This search goes through 15 crystals that contain silicon to find a band gap of 4.688 eV, within 0.200 eV. We calculate the band gap with PBE+D3(BJ) in VASP 6.6.1 for one crystal at a time. We start from the mean atomic mass of each candidate, which the table gives:

| candidate | structure | mean atomic mass (u) |
|---|---|---|
| SiS2 | Ibam | 31 |
| ZnAg2SiH8 | P3m1 | 26 |
| HgSiO3 | C2/m | 55 |
| SiO2 | P3_121 | 20 |
| Cu2SiP2Cl2 | Fmm2 | 41 |
| MgSiO3 | Ibam | 20 |
| HfSi2Te8C | P3m1 | 106 |
| LiSiH3O3 | Pna2_1 | 11 |
| SiO2 | P6_222 | 20 |
| SiSnS4 | P-4m2 | 46 |
| ZnSiO3 | R3m | 28 |
| In2W2SiP | Amm2 | 109 |
| NaAlSi | P4/nmm | 26 |
| SiC3 | Pmm2 | 16 |
| Mg2ZnSi3N6 | Cm | 24 |

Earlier results for crystals that contain silicon guide the search. In these crystals, the band gap is mostly smaller when the mean atomic mass is higher.

The first candidate, ZnSiO3, gives 0.000 eV.

The result lies below the target. We therefore turn to LiSiH3O3, whose mean atomic mass of 11 u is lower, and obtain 4.619 eV.

This crystal is therefore the one the search looks for.